One candidate at a time, PBE runs in GPAW look for a crystal among 11 crystals of space group Imm2 that contain tellurium with an effective hole mass of 0.55 mₑ, within 0.02 mₑ. Earlier calculations give the band gap of each candidate:

| candidate | band gap (eV) |
|---|---|
| SnPb4Te4Se | 0.4 |
| Mg4HgTe5 | 1.4 |
| Zn4HgTe5 | 0.6 |
| Na2Bi2Te3Se | 0.4 |
| MnZn2Te3 | 0.5 |
| Zn4CdTe4S | 0.9 |
| Zn2CdTe3 | 0.8 |
| Pb3TeSeS | 0.4 |
| MgZn2Te3 | 1.5 |
| Zn3TeSe2 | 0.9 |
| InBiTeS2 | 1.2 |

For crystals of space group Imm2 that contain tellurium, earlier results suggest that the effective hole mass is mostly larger where the band gap is larger, so the choice follows the band gap.

The search starts with Pb3TeSeS, which gives 0.13 mₑ.

The result is too low. Next comes Zn4CdTe4S, whose band gap is larger (0.9 eV). It gives 0.19 mₑ.

Since the result falls short of the target, the next candidate is chosen with a larger band gap. This is Mg4HgTe5, with a band gap of 1.4 eV, and its calculation yields 0.54 mₑ.

This crystal fits the target, so the search stops here.